Finding the pressure that gives LiZnPS4 (I-4) the wanted maximum zone-centre phonon frequency without LO shift

At what pressure does the maximum zone-centre phonon frequency without LO shift of LiZnPS4 (I-4) come to 540.91 cm⁻¹ (within 0.70 cm⁻¹)? To find out, we ran PBE calculations in the unnamed plane-wave code. Runs can only be done at the following settings: 0, 0.5, 1 and 2 GPa.

Starting at 1 GPa, we get 534.39 cm⁻¹. That is too low, and from one run we cannot tell which way to go, so the second run is at 0 GPa. It gives 527.03 cm⁻¹. A straight line through the last two runs reaches the target at about 1.89 GPa. The nearest available setting is 2 GPa, which gives 540.95 cm⁻¹. With that, the result is inside the tolerance and no further runs are needed.